### Reaching a wanted volume per atom in Si3GeSnC3 (P3m1): a scan of the pressure

Calculations with r2SCAN in VASP are used to find the pressure at which Si3GeSnC3 (P3m1) has a volume per atom of 13.33 Å³, to within 0.05 Å³. The choice is limited to 0, 3, 6, 9 and 12 GPa, because runs were possible only at these settings.

The search begins at 6 GPa, and the result there is 13.54 Å³. Up to this point the value was too high. It is known that pressure lowers the volume per atom, so the search moved to 9 GPa and obtained 13.30 Å³. This is within the tolerance, so the search ended after two runs. An interpolation between the runs gives about 8.63 GPa as the setting for exactly 13.33 Å³.